Which of 11 crystals of space group P3m1 has a density of states near the Fermi level of 0.17 states/eV per atom, within 0.01 states/eV per atom? Candidates were calculated one at a time using r2SCAN in VASP 6.6.1. Structural relaxation had been done separately, with rev-vdW-DF2.

The mean atomic mass was known for each candidate in advance:

<table>
<tr><th>candidate</th><th>mean atomic mass (u)</th></tr>
<tr><td>WSnSeS3</td><td>79.62</td></tr>
<tr><td>PtW2Te4Se2</td><td>136.79</td></tr>
<tr><td>Pt2TeSe3</td><td>125.78</td></tr>
<tr><td>Mn2PI</td><td>66.94</td></tr>
<tr><td>Cr2PtTe4Se2</td><td>107.49</td></tr>
<tr><td>CdPbPCl</td><td>96.51</td></tr>
<tr><td>Si2GeC3</td><td>27.47</td></tr>
<tr><td>WSnTe3Se</td><td>127.39</td></tr>
<tr><td>SnGeSiC</td><td>57.86</td></tr>
<tr><td>B2SbN</td><td>39.35</td></tr>
<tr><td>TaPtSnS6</td><td>76.34</td></tr>
</table>

Previous results for crystals of space group P3m1 had shown that a higher mean atomic mass was mostly accompanied by a higher density of states near the Fermi level, and the next pick was based on this. The first candidate was WSnTe3Se, with a density of states near the Fermi level of 0.37 states/eV per atom. With the result too high, the search moved to a lower mean atomic mass: TaPtSnS6 (76.34 u), which gave 0.22 states/eV per atom. A straight line through the last two results put the target at a mean atomic mass of about 59.32 u. Of the remaining candidates, SnGeSiC came nearest (57.86 u) and gave 0.17 states/eV per atom. The calculation for SnGeSiC gave 0.17 states/eV per atom, which met the target of 0.17 states/eV per atom. In total, three runs were needed.